## Uniaxial stress of Y2TaNbO8 (C2) as a function of strain along [001] under uniaxial stress

The aim was to find the strain along [001] under uniaxial stress for which the uniaxial stress of Y2TaNbO8 (C2) equals 3.677 GPa within 0.400 GPa. All runs used PBEsol in the unnamed plane-wave code. Calculations are available only at the following settings: -1.5, -0.75, +0.75 and +1.5 %.

At +0.75 %, the calculation gives 1.887 GPa. Because more stretching needs more tensile stress, a value that is too low indicates on which side the target lies. The next run was therefore made at +1.5 % and yielded 3.689 GPa.

The target is thus met at +1.5 %, where the calculation gives 3.689 GPa. By interpolation, the setting that would give exactly 3.677 GPa is estimated at about +1.495 %.